Our task concerns WSi2 (I4/mmm). We look for the share of Si replaced by Ge at which its density is 10.06 g/cm³, within 0.06 g/cm³. The calculations use PBEsol and run in the unnamed plane-wave code. Keep in mind that only a few settings are available. They are 0, 12.5, 62.5, 87.5 and 100 %.

First we try 87.5 %. We obtain 11.96 g/cm³. This value is too high. One run does not tell us which way to go. So we make a second run at 12.5 %, which gives 10.26 g/cm³. Let us use a straight line through the last two results. It suggests about 4 %. The closest setting we can run is 0 %. The result there is 9.94 g/cm³. Between 0 % and 12.5 % there are no more settings to try. The target of 10.06 g/cm³ sits between their two results. Both results fall outside the tolerance. We report 0 % as the closest, with 9.94 g/cm³. A straight line through both results meets the target near 5 %.

The table below lists every run described above, in the order in which it was made.

| share replaced (%) | density (g/cm³) |
|---|---|
| 87.5 | 11.96 |
| 12.5 | 10.26 |
| 0 | 9.94 |